Using the chgnet package with CHGNet 0.3.0, we search for the biaxial strain in the (001) plane at which the mean nearest-neighbour distance of Re3B (Cmcm) equals 2.229 Å to within 0.001 Å. Calculations can be run only at the settings -2.25, -1.5, -0.75 and 0 %.

A first run at 0 % gives a value of 2.232 Å. The result is too high. Physics helps with the next choice here: stretching a crystal usually moves its atoms apart. Following this, we move to -0.75 %, which gives 2.229 Å. That lies close enough to the target of 2.229 Å, and the search is complete after two runs.